# Search over strain along [010] under uniaxial stress for a target density of In5As2P3 (Cm)

At which strain along [010] under uniaxial stress does the density of In5As2P3 (Cm) reach 5.096 g/cm³, within 0.005 g/cm³? Calculations with PBEsol in VASP 6.6.1 are used to find it. No settings other than -2.4, -1.2, 0, +1.2 and +2.4 % can be run.

Run 1, at 0 %: 5.121 g/cm³. The current value is too high. Since stretching a crystal usually lowers its density, the next run uses +2.4 %, which gives 5.069 g/cm³.

The last two results, joined by a straight line, reach the target at about +1.2 %. At +1.2 %, the nearest available setting, the result is 5.094 g/cm³. This matches the target within tolerance. Three runs in total.